Calculations with LAK in VASP 6.6.1 are used to identify, among 11 crystals that contain magnesium, a crystal with an effective electron mass of 0.20 mₑ, within 0.01 mₑ. Candidates are taken one at a time. Structural relaxation preceded these calculations and was performed with PBEsol. Values of band gap from earlier calculations are available for all candidates and are given below.

```
candidate            band gap (eV)
Mg2HfSnO6 (R3)                4.42
MgCd3Te2SeS (Pmm2)            1.53
MgZn2S3 (Imm2)                3.63
MgZn3Cd3Se7 (R3m)             1.80
SrMgHfTiO6 (Pmmm)             2.90
Mg2ZnCdO4 (P4/mmm)            1.14
Mg3HgF8 (C2/m)                4.04
Mg3TeSeS (Imm2)               2.85
Mg4Te2SeS (Pmm2)              2.63
Mg2Cd2Te2SeS (Pmm2)           1.91
MgAl2O4 (spinel)              6.38
```

Earlier results for crystals that contain magnesium show that a larger band gap mostly goes with a larger effective electron mass. This tendency guided the choice of candidates.

The first candidate is MgCd3Te2SeS, with a calculated effective electron mass of 0.17 mₑ.

The value falls short of the target. The next candidate therefore has a larger band gap: MgZn3Cd3Se7, at 1.80 eV, which gives 0.15 mₑ.

The result for MgZn3Cd3Se7 moved away from the target, contrary to the rule of thumb, so the band gap does not alone determine the outcome. The search continues. Since the result is too low, Mg4Te2SeS is chosen next for its larger band gap of 2.63 eV. Its calculated value is 0.29 mₑ.

The straight line through the two latest results indicates a band gap of about 2.10 eV. Among those left, Mg2Cd2Te2SeS, at 1.91 eV, is nearest. It yields 0.20 mₑ.

This crystal is therefore the one sought.